Search over the pressure for Al4InSb5 (R3m), target lattice parameter c 53.828 Å, tolerance 0.040 Å. Method r2SCAN, program VASP. Only the following settings are open for runs: 0, 1, 2 and 3 GPa.

The first calculation, at 0 GPa, yields 54.137 Å. Current value: too high. Since pressure usually shortens the lattice parameters, the next setting is 2 GPa. Result: 53.518 Å. Straight-line estimate: 1.0 GPa. Next run at the nearest available setting, 1 GPa. Result 53.816 Å. The target was 53.828 Å, and this result is within tolerance. Done.

All runs described above are listed below in the order they were made.

| pressure (GPa) | c (Å) |
|---|---|
| 0 | 54.137 |
| 2 | 53.518 |
| 1 | 53.816 |